# The biaxial strain in the (100) plane at which TiSi (Pnma) reaches the wanted mean nearest-neighbour distance

For TiSi (Pnma), we want a mean nearest-neighbour distance of 2.5235 Å (within 0.0040 Å) and ask which biaxial strain in the (100) plane gives it. Calculations with PBE in VASP were used to find out. The runs were limited to -2.4, -1.2, 0, +1.2 and +2.4 %, so no other settings were available to us.

The run at 0 % comes out at 2.4867 Å.

Our current value is too low. From physics we expect that stretching a crystal usually moves its atoms apart. Following that, we chose +2.4 %, and it gave 2.5233 Å.

This is close enough to 2.5235 Å, and we are done after two runs.